At which strain along [001] under uniaxial stress does the mean nearest-neighbour distance of HfTi2MoC4 (P2/m) reach 2.1914 Å, within 0.0007 Å? Calculations with PET-OMat-S in UPET 0.3.1 answer this. Only the values 0, +1.2, +2.4 and +3.6 % can be sampled in the calculations.

The first run, at 0 %, gives 2.1853 Å. The value so far is too low. We know that stretching a crystal usually moves its atoms apart. The next run therefore used +1.2 %. It gave 2.1915 Å. The result is within the tolerance, so the search stops. In total we made two runs.